### Searching crystals of space group I-4m2 for a wanted mean nearest-neighbour distance

Question: which of the 13 crystals of space group I-4m2 reaches a mean nearest-neighbour distance of 1.876 Å, within 0.050 Å? It is answered by calculating one candidate at a time with PBEsol in VASP.

Already available for every candidate is its mean atomic mass:

```
candidate   mean atomic mass (u)
NaLaTa2O7                     58
MgCd4Te5                     111
CaLiGaP2                      36
Ga2AgAsS2                     64
Zr2HfTiN4                     58
Zn3Be2Se4S                    56
SiPbO4                        50
ZnCd2S3                       64
LuScP2O8                      34
SnPbSeS                      109
LuYP2O8                       38
AlIn4Sb5                     110
ZrHfSi2Se8                    80
```

To choose the next candidate, use the trend seen earlier for crystals of space group I-4m2: those with a higher mean atomic mass mostly have a larger mean nearest-neighbour distance.

For MgCd4Te5, the first candidate, the calculation gives 2.804 Å.

That is too high, so a crystal with a lower mean atomic mass comes next: SiPbO4, with a mean atomic mass of 50 u. It gives 1.850 Å.

The search therefore ends here, after two runs, with the crystal that reaches 1.876 Å.